Which of 10 crystals that contain fluorine has a refractive index of 1.75, within 0.01? The refractive index is calculated for one candidate at a time with PBE in Quantum ESPRESSO. The candidates and their minimum direct gaps from earlier calculations are listed in the table.

| candidate | structure | minimum direct gap (eV) |
|---|---|---|
| Li2SnF6 | P-31m | 5.04 |
| BaCdF4 | P4/mmm | 3.92 |
| KCdF3 | cubic perovskite | 4.52 |
| Ba3PbF8 | Pm-3m | 5.74 |
| CaCdF4 | P4/mmm | 4.23 |
| NaScF4 | R-3m | 6.18 |
| BeF2 | P6_222 | 8.15 |
| LiAgF2 | P3m1 | 1.82 |
| LuF3 | ReO3 type | 7.73 |
| CaLiGaF6 | P-31c | 6.43 |

The candidates are crystals that contain fluorine. In earlier results for such crystals, a larger minimum direct gap mostly went with a lower refractive index. This rule guides the search.

The first candidate is CaCdF4. Its refractive index comes out at 1.59. The result lies below the target. Next is LiAgF2, with a smaller minimum direct gap of 1.82 eV. It gives 1.75. This is the crystal sought. The search took two runs.